Finding the pressure that gives Pt (fcc) its target density of states near the Fermi level

This part of the work searches over pressure for Pt (fcc) until its density of states near the Fermi level matches 1.69 states/eV per atom to within 0.01 states/eV per atom, using LAK calculations in VASP 6.6.1. The available settings are 0, 4, 8 and 16 GPa, and nothing in between can be run.

The first run, at 8 GPa, gives 1.77 states/eV per atom. That is too high, and one run doesn't tell us which way to go, so we tried 0 GPa next. It gives 1.85 states/eV per atom. A straight line through the last two runs reaches the target at about 16.0 GPa. The nearest setting we can use is 16 GPa, which gives 1.69 states/eV per atom. We are now within the tolerance of the target, so no further runs are needed. In total the search took three runs.